The pressure is sought at which the lattice parameter a of La4InSi4Sn (P4/m) comes to 7.3433 Å, to within 0.0100 Å. Runs use PBE with the unnamed code. The entries for this crystal cover 0, 1.5, 3, 4.5 and 6 GPa and no other settings.

A first calculation at 0 GPa yields 7.5739 Å. The value so far is too high. Since pressure usually shortens the lattice parameters, the next run uses 3 GPa, which gives 7.4126 Å. By linear estimate from the last two runs, the target lies near 4.3 GPa. The run at 4.5 GPa, the closest setting available, gives 7.3421 Å. This value is close enough to 7.3433 Å, so no further runs are needed. Total: three runs.